## Search over biaxial strain in the (001) plane for a target mean nearest-neighbour distance of LuYNi4Si4 (C2/m)

The target was a mean nearest-neighbour distance of 2.4323 Å, within 0.0010 Å, for LuYNi4Si4 (C2/m), to be reached by choosing the biaxial strain in the (001) plane. The calculations were done with SevenNet-l3i5 in SevenNet. Only -1.5, -0.75, 0, +0.75 and +1.5 % were available as settings for the runs.

A first run was made at 0 %, giving 2.4358 Å. At this point the result was too high. It is known that stretching a crystal usually moves its atoms apart, so the search moved to -0.75 %. This gave 2.4302 Å. No setting met the target. The target of 2.4323 Å lay between the results for the neighbouring settings -0.75 % and 0 %, but neither result was within the tolerance. The closest was -0.75 %, with 2.4302 Å. A straight line between the two results reaches the target at about -0.47 %.